**The lattice parameter a of W4MoN5 (Cm) as a function of the pressure**

Using VASP with r2SCAN, we search for the pressure at which the lattice parameter a of W4MoN5 (Cm) comes to 12.47 Å within 0.01 Å. Runs are only possible at the following settings: 0, 4, 8 and 12 GPa.

A first calculation at 0 GPa yields 12.57 Å.

It is well established that pressure usually shortens the lattice parameters. With the current value too high, the sensible next choice is 8 GPa, and it yields 12.50 Å.

From a linear estimate based on the last two runs, the target lies at about 11.4 GPa. Running at 12 GPa, the nearest available setting, yields 12.47 Å.

With the result inside the tolerance around the target of 12.47 Å, the search is complete.